For BAs (zinc blende), the question is which share of As replaced by N gives a transverse speed of sound of 10.6 km/s, within 0.3 km/s. Calculations with PBEsol, run in Quantum ESPRESSO, are used to answer it. Calculations are available only at the following settings: 0, 25, 50, 75 and 100 %.

We begin at 75 %, where the calculation gives 7.4 km/s. The value falls short of the target, but from one run the direction cannot be known. A second run at 50 % gives 6.0 km/s. The direction was wrong. A run on the opposite side, at 100 %, gives 10.5 km/s. That result is close enough to the target of 10.6 km/s, and no further runs are needed.